For Mg2Zn3CdO6 (P3m1), the biaxial strain in the (11-20) plane is sought that gives a mean nearest-neighbour distance of 2.1687 Å, with a tolerance of 0.0009 Å. All runs use PBE in VASP 6.6.1. No setting other than -1, 0, +1 and +2 % can be used in the runs.

At +2 % the first result is 2.1739 Å. The current result is too high. It is known that stretching a crystal usually moves its atoms apart, so the search moves to +1 %, where the value is 2.1711 Å. Drawing a straight line through the two latest results puts the target near +0.1 %, so the next run is at 0 %. It gives 2.1688 Å. The result agrees with the target of 2.1687 Å to within the tolerance, so the search is complete after three runs.